For PtGeSb2Te5 (P3m1), I searched for the biaxial strain in the (0001) plane that brings the strain normal to the plane to 2.09 % ± 0.20 %. All runs used rev-vdW-DF2 in VASP 6.6.1. The available settings are limited to -1.5, -0.75, +0.75 and +1.5 %, and I have no runs at any other value.

I started at +0.75 % and obtained −1.04 %. The value so far is too low. Since a crystal that is stretched in a plane usually gets thinner across it, I moved to −1.5 %, which gave 2.11 %. The result lies within the tolerance of the target, so no further runs are needed. I estimate by interpolation that exactly 2.09 % is reached at about −1.486 %.